For CaMg2Sb2 (P-3m1), which pressure gives a Debye temperature of 311.51 K, within 2.00 K? I find out by running PET-OMAD-S calculations in UPET 0.3.1. I can only run the calculations at 0, 2, 4, 6 and 8 GPa, so the answer must be picked from these settings.

I begin with 0 GPa, which yields 281.31 K. My first run already used a setting at one end of the range, and its value came out too low. That leaves only settings on one side, so I try 4 GPa next. It gives 301.21 K. Drawing a straight line through the last two results, I expect the target near 6.1 GPa. I run the closest available setting, 6 GPa, and get 310.27 K. This meets the target of 311.51 K within the tolerance, and the search stops.